Tuning the mean nearest-neighbour distance of TaW (Cmmm) by strain along [010] under uniaxial stress

The aim is to find the strain along [010] under uniaxial stress that brings the mean nearest-neighbour distance of TaW (Cmmm) to 2.7816 Å, to within 0.0010 Å. Calculations use PBE in Quantum ESPRESSO. Runs can only be done at 0, +1, +2 and +3 %.

First, at 0 %: 2.7911 Å. Starting from an extreme setting left just one direction open once the first value proved too high. Next in line is +2 %, which yields 2.7742 Å. Drawing a straight line through the last two points puts the target near +1.1 %. We run the closest available setting, +1 %, and get 2.7822 Å. This lies within the tolerance of the target, so the search ends after three runs.